**Matching an ionisation energy within films with (010) faces that contain oxygen**

The goal is to find, among 12 films with (010) faces that contain oxygen, one with an ionisation energy of 3.780 eV ± 0.100 eV. Each candidate is calculated with PBEsol in CP2K 2026.2. Structures come from an earlier relaxation with r2SCAN. For each candidate, the band gap is already known from previous calculations:

```
candidate        crystal structure    film  band gap (eV)
MgHf2O5(010)                  Cmcm  10.3 Å           3.49
NbVO5(010)                      Cm   9.2 Å           1.67
LiHC2O2(010)                   P-1  14.1 Å           2.96
ZrHfO4(010)                     Pc  15.7 Å           3.83
YNbO4(010)                    C2/c  10.9 Å           3.48
MgZn2O3(010)                  Imm2  14.5 Å           1.49
LiBO2(010)                  P2_1/c   6.6 Å           5.34
Li5AlO4(010)                  Pmmn  12.8 Å           3.31
TaNbO5(010)                 P2_1/m   3.8 Å           2.68
ScTaO4(010)                    P-1   5.1 Å           2.88
CsO(010)                      Immm   6.4 Å           0.74
Na3In2CoO6(010)               C2/m  14.1 Å           0.53
```

Earlier results for films with (010) faces that contain oxygen show that those with a larger band gap mostly have a higher ionisation energy. This guides the choice of the next candidate.

1. For ScTaO4(010), the first candidate, the calculated ionisation energy is 3.949 eV.
2. Since the value is too high, we choose TaNbO5(010), whose band gap is smaller at 2.68 eV. The result is 6.822 eV.
3. Contrary to the rule of thumb, TaNbO5(010) moved the result away from the target. The band gap alone does not decide. Since the value is too high, we choose Na3In2CoO6(010), whose band gap is smaller at 0.53 eV. The result is 3.743 eV.

This is within tolerance: Na3In2CoO6(010) gives 3.743 eV for a target of 3.780 eV, after three runs.